### Target band gap of WO2F2 (Pmc2_1): scan over biaxial strain in the (100) plane

The aim was to find the biaxial strain in the (100) plane at which the band gap of WO2F2 (Pmc2_1) reached 2.59 eV, within 0.03 eV. This was answered with rev-vdW-DF2 calculations in Quantum ESPRESSO 7.5. No runs were possible between or beyond the listed settings, which were -1, 0, +1 and +2 %.

At -1 %, the first run gave 2.08 eV.
With the first run already at the end of the available settings and its result too low, only one side was left to search. The run at +1 % followed and gave 2.45 eV.
A straight line through the last two runs reached the target at about +1.8 %. The nearest setting available, +2 %, gave 2.59 eV.
The value lay within the tolerance, which ended the search.

The table below records every run in the order in which it was carried out.

```
strain (%)  band gap (eV)
-1                   2.08
1                    2.45
2                    2.59
```